Among 16 crystals that contain yttrium, which one reaches a formation energy of −3.134 eV/atom, within 0.100 eV/atom? Calculations with PBE in VASP 6.6.1 go through them one at a time. The table below shows each candidate's mean nearest-neighbour distance, as found in earlier calculations.

```
candidate,mean nearest-neighbour distance (Å)
YScAlGaN4 (P2/m),2.086
YAlGa2O6 (R3),1.964
Y2Fe5Ni5 (Amm2),2.505
Y2Mg3As4 (P-43m),2.748
Y2Hf2InN5 (R-3m),2.350
Y2ZrCdO6 (P2_1/c),2.158
YScIn2N4 (P-1),2.304
Y2TeO2 (I4/mmm),2.489
LaY3B4O12 (R32),1.572
YScN2 (C2),2.298
YMn2Ge2C (P4/mmm),2.254
Y4ZrHfO10 (Amm2),2.128
YScAl2N4 (Cm),2.072
La3YN4 (Pm-3m),2.609
YScO3 (cubic perovskite),2.175
YRu3SiSn (P-6m2),2.637
```

For crystals that contain yttrium, earlier data suggest the mean nearest-neighbour distance and the formation energy mostly rise together: a larger mean nearest-neighbour distance usually means a higher formation energy. This steers the search.

First up is YScIn2N4, which gives −0.725 eV/atom. The result is above the target. Moving to a smaller mean nearest-neighbour distance, we try LaY3B4O12 (1.572 Å), which gives −3.112 eV/atom. That is a match, which ends the search after two runs.